At which biaxial strain in the (110) plane does the mean nearest-neighbour distance of RbCdF3 (cubic perovskite) reach 2.4204 Å, within 0.0020 Å? Calculations with PBE in VASP answer this. Runs can only be done at -2.25, -1.5, -0.75 and 0 %. Nothing in between is available.

We start at 0 % and obtain 2.4379 Å.

We know that stretching a crystal usually moves its atoms apart. With the value so far too high, the next setting to try is -1.5 %. It gives 2.4148 Å.

Between -1.5 % and 0 % the value crosses the target, so -0.75 % is tried next, giving 2.4263 Å.

The target lies between the results for -1.5 % and -0.75 %, two neighbouring settings, but neither result is within the tolerance. The closest is -1.5 %, with 2.4148 Å. A straight line between the two results reaches 2.4204 Å at about -1.13 %.